## Which of the crystals of four elements has the wanted volume per atom

Target: a volume per atom of 24.3 Å³, give or take 0.5 Å³. Candidates: 11 crystals of four elements. Method: r2SCAN in VASP, one crystal per run.

The table lists the known mean atomic mass of each candidate.

| candidate | structure | mean atomic mass (u) |
|---|---|---|
| Na2WSnO6 | R-3 | 44 |
| TaSn2BiO6 | R-3 | 72 |
| MgZn2CdS4 | P3m1 | 49 |
| MgCd4HgSe6 | Cm | 96 |
| AlGa5As2P4 | Cm | 54 |
| KAlSnO4 | P31c | 36 |
| LaYH2O4 | Pm | 37 |
| CaMgHN | C2 | 20 |
| PdPt3Si2Ge2 | Pm | 112 |
| Al4GaSb2As3 | I-4m2 | 65 |
| InAuPdBi | F-43m | 157 |

For crystals of four elements, earlier results point one way: a higher mean atomic mass mostly comes with a larger volume per atom. The choice of candidate follows this.

First candidate: CaMgHN. Its volume per atom comes out at 13.1 Å³.

Too low. So next a crystal with a higher mean atomic mass: MgCd4HgSe6, whose mean atomic mass is 96 u. It gives 28.6 Å³.

On a straight line through the last two points, the target needs a mean atomic mass of roughly 75 u. Nearest among those left: TaSn2BiO6, at 72 u. It gives 14.7 Å³.

After three runs, the search ends without a match. The rule behind the search, together with the results, puts the mean atomic mass of the wanted crystal between 72 u and 96 u, and no candidate we have not yet tried lies in that interval. The nearest result was for MgCd4HgSe6, with 28.6 Å³.